Among 12 crystals of space group R-3m, which has a minimum direct gap of 1.79 eV? We accept a deviation of 0.10 eV. The minimum direct gap comes from PW91 calculations in SIESTA, one candidate at a time. All crystal structures had been relaxed with PBEsol before these calculations.

The table gives the known mean atomic mass of each candidate.

```
candidate	mean atomic mass (u)
K4BiPCl12	45.7
ScGaN2	35.7
KAsO2	36.5
Mg4ZnO5	24.3
Pb5TeSe2S2	138.6
ScAlN2	25.0
KSbO2	48.2
ScInN2	46.9
Ca4ZnO5	30.6
K4NbBiCl12	49.1
KNaI2	79.0
Mg3ZnO4	25.3
```

For crystals of space group R-3m, earlier results show that a higher mean atomic mass mostly goes with a smaller minimum direct gap. This guides the choice. Starting with K4BiPCl12, we obtain 1.08 eV. This lies below the target. We move to a lower mean atomic mass and pick Mg3ZnO4 (25.3 u). It gives 3.45 eV. Assuming a straight line through the last two results, the target lies at a mean atomic mass of about 39.6 u. We pick KAsO2, whose mean atomic mass of 36.5 u is closest, and get 1.67 eV. A straight line through the last two results puts the target at a mean atomic mass of about 35.7 u. The closest remaining candidate is ScGaN2, at 35.7 u. It gives 2.90 eV. After four runs, no crystal reached the target of 1.79 eV. The results and the search rule point to a mean atomic mass between 35.7 u and 36.5 u. None of the untried candidates falls there. The closest was KAsO2, with 1.67 eV.